**Screening crystals of space group Imma for a set density of states near the Fermi level**

Among 8 crystals of space group Imma, we are looking for one whose density of states near the Fermi level is 0.20 states/eV per atom, to within 0.04 states/eV per atom. Each candidate is calculated in turn with LDA in SIESTA 5.4.2.

For each candidate, the mean nearest-neighbour distance is already known from earlier calculations. The values are collected in the following table.

| candidate | mean nearest-neighbour distance (Å) |
|---|---|
| AlCuAg | 2.54 |
| AlCuW | 2.51 |
| Ge4C | 2.26 |
| ZrVW | 2.75 |
| AlCuIr | 2.44 |
| TiVW | 2.65 |
| AlCuPt | 2.47 |
| Si4C | 2.15 |

For crystals of space group Imma, earlier results point to a simple trend: the mean nearest-neighbour distance and the density of states near the Fermi level tend to rise together, so a larger mean nearest-neighbour distance mostly means a higher density of states near the Fermi level. That trend guides our choice.

Our first calculation is for TiVW, with a result of 1.21 states/eV per atom. The result is above the target. We therefore move to a smaller mean nearest-neighbour distance and try Ge4C (2.26 Å), which gives 0.18 states/eV per atom. This is the crystal that meets the target, found after two runs.